Sought: a crystal among 12 crystals of two elements with a transverse speed of sound of 4.2 km/s, to within 0.2 km/s. Calculations use rev-vdW-DF2 in CP2K 2026.2, one candidate after another.

The mean atomic mass of each candidate is already known:

| candidate | structure | mean atomic mass (u) |
|---|---|---|
| GeC3 | P-4m2 | 27 |
| ScB2 | P6/mmm | 22 |
| CaAl2 | cubic Laves | 31 |
| LuIn3 | Cu3Au type | 130 |
| BAs | zinc blende | 43 |
| SiC3 | P-4m2 | 16 |
| SrO | rock salt | 52 |
| NbP | I4_1md | 62 |
| Ag3Au | P4/mmm | 130 |
| InIr3 | Cu3Au type | 173 |
| CeO2 | fluorite | 57 |
| PbS | NiAs type | 120 |

The choice rests on earlier results for crystals of two elements, in which a higher mean atomic mass mostly comes with a lower transverse speed of sound.

BAs comes first. Its transverse speed of sound is 4.9 km/s. Too high, so the search moves to a higher mean atomic mass. NbP, at 62 u, gives 4.1 km/s. This crystal meets the target within the tolerance, which ends the search.